# A target maximum zone-centre phonon frequency without LO shift among crystals that contain iodine

Here we have 14 crystals that contain iodine, and we want the one whose maximum zone-centre phonon frequency without LO shift is 55 cm⁻¹, give or take 10 cm⁻¹. The maximum zone-centre phonon frequency without LO shift of each candidate gets calculated with r2SCAN in GPAW, one after the other. The table below lists the mean nearest-neighbour distance of each candidate, known from earlier calculations.

```
candidate         structure  mean nearest-neighbour distance (Å)
KNaHI                  P4mm                                 2.64
CsGeI3     cubic perovskite                                 3.21
Cu4ICl3               P-43m                                 2.38
MgScSe2I              I-4m2                                 2.67
Cs2IBr              Heusler                                 3.88
RbI               CsCl type                                 3.84
LiI                wurtzite                                 2.79
MgZnPI                 P3m1                                 2.45
Rb2PtI6               Fm-3m                                 3.00
Na2AgI3               P-3m1                                 3.16
CsI               rock salt                                 3.90
Ag3SI                    R3                                 2.64
Ca3AsI3               Pm-3m                                 3.12
Li2IBr               P4/mmm                                 2.88
```

Here is what guides the choice: among crystals that contain iodine, a larger mean nearest-neighbour distance mostly goes with a lower maximum zone-centre phonon frequency without LO shift, going by earlier results.

We start with MgZnPI, whose maximum zone-centre phonon frequency without LO shift comes out as 389 cm⁻¹.

That is too high, so a crystal with a larger mean nearest-neighbour distance comes next: CsGeI3, with a mean nearest-neighbour distance of 3.21 Å. It gives 69 cm⁻¹.

The result exceeds the target, and the search turns to a larger mean nearest-neighbour distance. The choice is RbI, at 3.84 Å, which yields 64 cm⁻¹.

So the search is over, since this crystal is the one being looked for.